Finding a set maximum atomic spin moment among crystals with the rock-salt structure

Which of 10 crystals with the rock-salt structure has a maximum atomic spin moment of 3.66 μB, within 0.10 μB? Runs with PBEsol in Quantum ESPRESSO 7.5 test one candidate at a time.

For each candidate, earlier calculations provide the mean nearest-neighbour distance. These values are listed below.

| candidate | mean nearest-neighbour distance (Å) |
|---|---|
| CrTe | 2.81 |
| CoH | 1.82 |
| FeO | 2.12 |
| MnO | 2.17 |
| MnTe | 2.81 |
| VS | 2.40 |
| VSe | 2.60 |
| MnN | 2.02 |
| FeSi | 2.32 |
| MnSe | 2.65 |

Earlier results for crystals with the rock-salt structure show a trend. Those with a larger mean nearest-neighbour distance mostly have a larger maximum atomic spin moment. This guides the choice of candidates. First candidate: MnN. Its maximum atomic spin moment comes out at 2.37 μB. The result is too low. Next is a crystal with a larger mean nearest-neighbour distance: VS, with 2.40 Å. It gives 1.30 μB. VS moved the value away from the target, against the rule of thumb. The mean nearest-neighbour distance alone does not decide the result. The search continues. To raise the result, a candidate with a larger mean nearest-neighbour distance is needed, and CrTe (2.81 Å) is calculated next, giving 3.66 μB. This crystal is the one sought. The search ends.